Finding a target formation energy within crystals that contain lead

Among 11 crystals that contain lead, I search for a formation energy of -1.3472 eV/atom within 0.0900 eV/atom, using PBE in VASP 6.6.1 for one candidate after another.

From earlier calculations, I already have the volume per atom for every candidate:

| candidate | structure | volume per atom (Å³) |
|---|---|---|
| CaFePbBiO6 | F-43m | 13.8 |
| Ge3Pb2C5 | C2 | 14.5 |
| MgPb2Se2S | P-3m1 | 26.0 |
| MgSnPb4Se4S2 | P2/m | 27.2 |
| HfAl2PbO6 | Imm2 | 10.8 |
| SnPb3S4 | Cmmm | 26.6 |
| CaSn2PbO6 | I-42m | 13.5 |
| SiPbBi2 | P3m1 | 29.9 |
| MgPb2TeSe2 | Immm | 28.7 |
| Sn3PbS4 | R-3m | 25.5 |
| Li8GePbO8 | Amm2 | 10.6 |

Among crystals that contain lead, those with a larger volume per atom have mostly shown a higher formation energy in earlier results. I relied on this when selecting candidates.

The first candidate is SiPbBi2, with a formation energy of 0.3124 eV/atom.

That is too high, so I take a crystal with a smaller volume per atom next: Ge3Pb2C5, with 14.5 Å³. It gives 0.8467 eV/atom.

Contrary to the rule of thumb, Ge3Pb2C5 took the value further from the target. The volume per atom clearly does not decide everything, and I go on. To bring the value down, I pick Li8GePbO8, with a smaller volume per atom (10.6 Å³), and get -1.8167 eV/atom.

A straight line through the last two results puts the target at a volume per atom of about 11.3 Å³. Of the remaining candidates, HfAl2PbO6 comes nearest (10.8 Å³), and it gives -2.6065 eV/atom.

The result for HfAl2PbO6 moved away from the target, against the rule of thumb, so the volume per atom is not all that counts. I continue the search. Since the value is below the target, I choose CaFePbBiO6, whose volume per atom is larger at 13.8 Å³. Its result is -1.3710 eV/atom.

This crystal meets the target of -1.3472 eV/atom, which ends the search.